Sought: the pressure that gives InPd2 (Pnma) a shortest interatomic distance of 2.709 Å ± 0.001 Å. Method: PBEsol. Program: the unnamed code. Calculations are available only at -2, -1, 0, 0.3, 0.7, 1.5 and 3 GPa.

At 0 GPa, the calculation yields 2.704 Å.

It is known that pressure usually brings the atoms closer together. As the value so far is too low, the search continued with -2 GPa. The result was 2.713 Å.

A straight line through the last two runs reaches the target at about -1.11 GPa. The nearest available setting is -1 GPa, which gives 2.708 Å.

This meets the target within the tolerance. No further runs were made.